Out of 12 crystals of space group I4_1/amd, one with a minimum direct gap of 4.932 eV is sought, within 0.200 eV. Each candidate is calculated in turn with LDA in CP2K. Earlier calculations give the formation energy for each candidate, as listed below.

```json
[
  {"candidate": "YSbO4", "formation energy (eV/atom)": -2.38},
  {"candidate": "ScNO4", "formation energy (eV/atom)": -1.79},
  {"candidate": "ScPO4", "formation energy (eV/atom)": -3.25},
  {"candidate": "ScInN2", "formation energy (eV/atom)": -1.16},
  {"candidate": "TiO2", "formation energy (eV/atom)": -3.40},
  {"candidate": "ScAsO4", "formation energy (eV/atom)": -2.49},
  {"candidate": "LaVO4", "formation energy (eV/atom)": -3.28},
  {"candidate": "ScSbO4", "formation energy (eV/atom)": -2.25},
  {"candidate": "ScAlN2", "formation energy (eV/atom)": -1.92},
  {"candidate": "SiO2", "formation energy (eV/atom)": -2.96},
  {"candidate": "ZrO2", "formation energy (eV/atom)": -3.75},
  {"candidate": "YPO4", "formation energy (eV/atom)": -3.36}
]
```

The search relies on a trend seen in earlier results for crystals of space group I4_1/amd. Those with a higher formation energy mostly have a smaller minimum direct gap.

ScInN2 is calculated first. The result is 1.858 eV. The value lies below the target, so the next candidate needs a lower formation energy. ScAsO4, with -2.49 eV/atom, gives 3.866 eV. By a linear estimate from the last two results, the target lies near a formation energy of -3.20 eV/atom. The closest candidate left is ScPO4 (-3.25 eV/atom). It gives 5.006 eV. This crystal is the one that was looked for, and the search ends after three runs.